Finding the strain along [1-100] under uniaxial stress that gives Ti2Sn2SeS7 (P3m1) the wanted transverse strain

We want the strain along [1-100] under uniaxial stress at which Ti2Sn2SeS7 (P3m1) has a transverse strain of -0.15 %, within 0.04 %. The calculations for this are done with PBE+D3(BJ) in VASP. For this question, the runs are limited to -1.6, -0.8, +0.8 and +1.6 %. Other settings cannot be computed here.

At -1.6 %, the first calculation gives 0.36 %. Our result is too high, so we need to move the setting. We know that a crystal that is stretched in one direction usually shrinks across it. That points us to +0.8 %, which gives -0.17 %. Good, that lies within the tolerance of the target value. The search ends here. An interpolation between the runs puts the exact value of -0.15 % at about +0.709 %.